We want to find the pressure at which KTaSO2 (P4/mmm) has a band gap of 0.818 eV, give or take 0.007 eV. To get there, we run PBE in ABINIT. We can only run it at 0, 5, 10, 15 and 20 GPa, so those are the settings to pick from.

At 0 GPa, the result is 0.846 eV. Too high on the first try, and that was at the end of the range, so there is nothing further in that direction. We go to 5 GPa, which comes out at 0.816 eV. This result meets the target within the tolerance, and with two runs made, we're finished.